Which pressure gives RbVCrO6 (Imma) the lattice parameter c we want?

At which pressure does the lattice parameter c of RbVCrO6 (Imma) reach 9.541 Å, to within 0.007 Å? Calculations with LDA in the unnamed code can answer that. Not every setting is open to calculation. Runs can be carried out at 0, 2, 4 and 6 GPa only.

To begin with, a calculation at 0 GPa yields 9.677 Å.
It is well established that pressure usually shortens the lattice parameters. Given that the current value is too high, 2 GPa is the natural next choice, and it yields 9.631 Å.
By a linear estimate from the last two runs, the target lies near 5.9 GPa. The run at 6 GPa, the nearest setting available, gives 9.546 Å.
Close enough: the search is complete.